The question here is at which pressure the effective hole mass of CaCl2 (rutile) reaches 1.90 mₑ, within 0.02 mₑ. We answer it with WC calculations in GPAW 26.7.0. We started from structures that had been relaxed with r2SCAN. The set of settings that can be run is fixed to 0, 1.5, 3 and 6 GPa.

To begin, we calculate at 1.5 GPa. The result is 2.13 mₑ. We are above the target, but one run does not give us a slope. At 6 GPa, the next run gives 1.89 mₑ. Since the value is within the tolerance, the workflow stops at this point.